**Search over biaxial strain in the (001) plane for a wanted density of YHg (CsCl type)**

The question was at which biaxial strain in the (001) plane the density of YHg (CsCl type) reaches 9.359 g/cm³, within 0.010 g/cm³. It was answered by calculations with r2SCAN in VASP 6.6.1. No runs can be made at settings other than -2, -1, 0, +1 and +2 %.

First, a run at +2 % was made, giving 9.282 g/cm³.

The run so far gave a value that is too low, and stretching a crystal usually lowers its density. This points towards +1 %, which was run next and gave 9.361 g/cm³. The tolerance is met by this value, so the search was concluded.